Crystals that contain ruthenium: finding a crystal by its net spin moment per atom

Which of these 9 crystals that contain ruthenium reaches a net spin moment per atom of 0.73 μB? A miss of up to 0.04 μB is allowed. We compute the net spin moment per atom of one candidate after another, using SCAN in VASP. Earlier calculations give the density of states near the Fermi level of each candidate. They are listed below.

```
candidate         structure  DOS within 0.2 eV of the Fermi level (states/eV per atom)
BaRuO3     cubic perovskite                                                        0.3
AgRu                WC type                                                        0.8
CdNi2Ru             Heusler                                                        1.0
FeRu              CsCl type                                                        1.3
Sr2HfRuO6            P4/mmm                                                        0.2
Hf2RuSiN4              Pmmm                                                        0.2
Sr2HfRuO6              I4/m                                                        0.7
CoRu              CsCl type                                                        1.2
TaRuC2               P4/mmm                                                        0.5
```

We use a rule from earlier results for crystals that contain ruthenium. A higher density of states near the Fermi level usually comes with a larger net spin moment per atom. This guides the choice.

We begin with TaRuC2. It gives 0.20 μB. The result is below the target. We move to CdNi2Ru, with a higher density of states near the Fermi level of 1.0 states/eV per atom. Its result is 0.72 μB. So this crystal is the one sought. We stop here.